Choosing the biaxial strain in the (0001) plane that gives CrNiAs (P-62m) a target volume per atom

At which biaxial strain in the (0001) plane does CrNiAs (P-62m) reach a volume per atom of 12.66 Å³, within 0.03 Å³? This is answered with PBEsol calculations in VASP. Only the settings -3.6, -2.4, -1.2 and 0 % are available for calculation.

The search starts at −3.6 %, which gives 12.31 Å³.

The search has so far given a value that is too low. We used the fact that stretching a crystal usually gives it more volume to choose the next setting. That setting is −1.2 %. The result is 12.65 Å³.

The target is met within the tolerance. The search ends with this run.